Tuning the volume per atom of TiWO5 (I4mm) by pressure

The aim is to determine at which pressure the volume per atom of TiWO5 (I4mm) reaches 17.013 Å³, within 0.200 Å³. This is addressed with calculations at the PBE level in GPAW 26.7.0. Calculations are available only at 0, 5, 10 and 20 GPa.

The first run, at 0 GPa, gives 17.706 Å³. The value obtained so far is too high. Since pressure lowers the volume per atom, the next setting is 5 GPa, which gives 17.036 Å³. With this result inside the tolerance, the search is complete after two runs.